## The transverse speed of sound of crystals of space group Immm: a screening for a specified value

This search aims to identify, among 10 crystals of space group Immm, one whose transverse speed of sound equals 3.775 km/s within 0.060 km/s. The transverse speed of sound of each candidate is computed individually with PET-OMat-S in UPET. The volume per atom of each candidate is known from earlier calculations and is listed below.

| candidate | volume per atom (Å³) |
|---|---|
| Zr2Hf2TiN5 | 11.51 |
| Y2Ni2Ge | 18.41 |
| Nb3CN2 | 11.27 |
| TiVSi2 | 13.83 |
| Hf2TiV2N5 | 10.30 |
| Sc2MnS3 | 17.51 |
| Sc2GaN3 | 11.03 |
| SrY2CoO5 | 13.59 |
| ScMn2S3 | 17.27 |
| TiNbSi2 | 15.37 |

Earlier results for crystals of space group Immm show that those with a larger volume per atom mostly have a lower transverse speed of sound. This guides the choice of candidates.

Beginning with TiNbSi2, the calculation yields a transverse speed of sound of 3.601 km/s. Since the value falls short of the target, the next candidate should have a smaller volume per atom. The calculation for SrY2CoO5, whose volume per atom is 13.59 Å³, gives 3.144 km/s. With SrY2CoO5, the search moved away from the target rather than toward it, in contradiction to the rule of thumb. Evidently more than the volume per atom is involved. The search is carried on from here. To bring the result up, a candidate with a smaller volume per atom is needed. The next calculation is for Sc2GaN3, with a volume per atom of 11.03 Å³, and gives 4.725 km/s. This is above the target, so a crystal with a larger volume per atom is taken next. The choice is Zr2Hf2TiN5, whose volume per atom is 11.51 Å³, and it gives 3.762 km/s. The result matches the target of 3.775 km/s within the tolerance, so this crystal is the one sought, found after four runs.